Search among 11 crystals that contain lithium for a band gap of 1.50 eV within 0.10 eV, calculating one candidate at a time with PBE+SOC in GPAW. Relaxation of the structures was done earlier, with PBEsol.

Mean atomic mass is known for all candidates and listed here:

```
candidate,mean atomic mass (u)
LiInTe2 (R-3m),94
LiTaO3 (R3c),47
LiScTe2 (R3m),77
Li2TaNbO6 (R3),38
LiInTe2 (Fd-3m),94
LiScTeSe (R3m),65
LiNbO3 (R3c),30
LiCuSn (P6_3/mmc),63
LiScSe2 (R3m),52
NaLiNb2O6 (R3),31
Li3TaTe2Se2 (Cmm2),77
```

In earlier results for crystals that contain lithium, the band gap is mostly smaller when the mean atomic mass is higher. This is used to pick candidates.

First candidate: Li2TaNbO6, band gap 3.44 eV. This is too high, so a crystal with a higher mean atomic mass is taken next: LiScTeSe, whose mean atomic mass is 65 u. It gives 0.69 eV. By a straight line through the last two points, the target lies near 57 u in mean atomic mass. LiScSe2 (52 u) is nearest and gives 1.56 eV. This crystal meets the target of 1.50 eV within tolerance. Search ends.